Locating the pressure that yields a desired mean nearest-neighbour distance for TiO2 (P6_3/mmc)

Using VASP with PBEsol, we search for the pressure that brings the mean nearest-neighbour distance of TiO2 (P6_3/mmc) to 1.807 Å within 0.002 Å. The accessible settings are restricted to 0, 2, 4, 6 and 8 GPa.

At 4 GPa, the initial calculation yields 1.783 Å. The value obtained so far is too low. It is known that pressure usually brings the atoms closer together, so the search moves to 0 GPa and obtains 1.806 Å. This lies within the tolerance, and the search ends after two runs.